Data for crystals that contain gallium: locating a given transverse speed of sound

Which of 9 crystals that contain gallium has a transverse speed of sound of 2.54 km/s, within 0.04 km/s? To answer this, the transverse speed of sound is calculated for one candidate at a time with PET-OMAD-S in UPET 0.3.1. Known values of mean atomic mass for the candidates are as follows.

```
candidate            mean atomic mass (u)
BaGaSiH (P3m1)                      59.04
Ga2RhRu (Heusler)                   85.86
LiGaTe2 (R-3m)                      82.97
YAlGaN3 (P3m1)                      37.94
GaIn4BP6 (Cm)                       60.47
Al3Ga2As5 (R3m)                     59.50
GaIn3Sb2As2 (P-4m2)                100.94
GaIn3SbAs2P (Pm)                    89.60
Al2Ga4Sb3P3 (P3m1)                  65.92
```

Previous work on crystals that contain gallium shows that a higher mean atomic mass usually goes with a lower transverse speed of sound. Within crystals that contain gallium, this serves as a guide when choosing which candidate to calculate.

The first calculation, for GaIn3SbAs2P, yields 2.16 km/s.

That falls short, so the next candidate is LiGaTe2, with a lower mean atomic mass of 82.97 u. The calculation gives 1.83 km/s.

The result for LiGaTe2 moved away from the target, against the rule of thumb, so mean atomic mass is not all that counts. The search continues. Since the result falls short of the target, BaGaSiH is chosen next for its lower mean atomic mass of 59.04 u. Its value is 2.71 km/s.

On a straight line through the two latest results, the target corresponds to a mean atomic mass of about 63.66 u. Among the remaining candidates Al2Ga4Sb3P3 is nearest, with 65.92 u. Its value is 2.57 km/s.

The crystal sought has therefore been found, after four runs.